The objective is to find, among 12 crystals that contain sulfur, a crystal whose density is 4.61 g/cm³ within 0.10 g/cm³. Each candidate is calculated separately with rev-vdW-DF2 in CP2K 2026.2. The table below lists the known mean atomic mass for each candidate.

| candidate | mean atomic mass (u) |
|---|---|
| ZnPb3Se3S (R3m) | 119.5 |
| HfPtSe2S2 (P2/m) | 99.3 |
| ReSeS (Pm) | 99.1 |
| W2MoSe3S3 (Cm) | 88.5 |
| Cd2SeS (P-4m2) | 84.0 |
| CdS (P3_221) | 72.2 |
| ZrSeS (P3m1) | 67.4 |
| Hf2Se3S (P3m1) | 104.3 |
| HfTiSn2Se3S5 (Pm) | 71.7 |
| ReWSe2S2 (P-6m2) | 98.7 |
| Hf3SeS5 (P31m) | 86.1 |
| Cd2SO (P3m1) | 68.2 |

Earlier results for crystals that contain sulfur show that those with a higher mean atomic mass mostly have a higher density. This guides the choice of the next candidate.

A first calculation, for ZnPb3Se3S, gives 6.09 g/cm³.

The result lies above the target, so Hf2Se3S is taken next because of its lower mean atomic mass of 104.3 u. It gives 7.21 g/cm³.

The calculation for Hf2Se3S runs against the rule of thumb, moving the result away from the target. Other influences besides the mean atomic mass must be present. The search continues. Since the result exceeds the target, the next candidate should have a lower mean atomic mass. This is CdS (72.2 u), which gives 5.45 g/cm³.

To lower the result, the next crystal has a lower mean atomic mass: ZrSeS, at 67.4 u. Its calculation gives 4.66 g/cm³.

This crystal matches the target of 4.61 g/cm³ within the tolerance. The search ends after four runs.